### Pressure as a control parameter for the minimum direct gap of Sb2TeSe2 (R-3m)

Calculations at the mTASK level with VASP were used to find the pressure for which the minimum direct gap of Sb2TeSe2 (R-3m) equals 0.75 eV to within 0.02 eV. Prior to these calculations, all structures were relaxed at the HSE06+D3 level. No runs are possible at settings other than 0, 0.5, 1 and 2 GPa.

A first run at 0 GPa gave 1.08 eV. The first run sat at the edge of the available settings and exceeded the target. The search therefore moved inward to 0.5 GPa, where the result was 1.01 eV. A straight line through the last two runs reaches the target at about 2.36 GPa. The nearest available setting, 2 GPa, gave 0.76 eV. The target of 0.75 eV is thus met within the tolerance, and the search was concluded after three runs.

A complete list of the runs, given in the order of execution, is provided in the table below.

| pressure (GPa) | minimum direct gap (eV) |
|---|---|
| 0 | 1.08 |
| 0.5 | 1.01 |
| 2 | 0.76 |